**TiMnO3 (R3c): the biaxial strain in the (0001) plane that gives a wanted density**

At which biaxial strain in the (0001) plane does the density of TiMnO3 (R3c) reach 4.78 g/cm³, within 0.01 g/cm³? Calculations with r2SCAN in VASP 6.6.1 answer this. The possible settings are -2.4, -1.6, -0.8 and 0 %, and no others.

The run at 0 % comes first and gives 4.69 g/cm³. With the value too low and given that stretching a crystal usually lowers its density, the search continues at -1.6 %: 4.77 g/cm³. The result is within tolerance, which ends the search after two runs.